Here the goal is a band gap of 1.43 eV for TeO3 (R-3c), within 0.02 eV, and the setting to vary is biaxial strain in the (10-10) plane. All runs use LDA in VASP. The available runs are at -1.6, -0.8, 0, +0.8 and +1.6 %, and computing at any other setting was not possible.

Starting at +0.8 %, the result is 1.35 eV.

The result falls short, but one point can't tell which way to move. At +1.6 %, the second run gives 1.26 eV.

Linearly, the last two runs point to about +0.09 %. I used 0 %, the nearest setting, and got 1.44 eV.

Close enough: the result is within tolerance, and three runs were needed in total.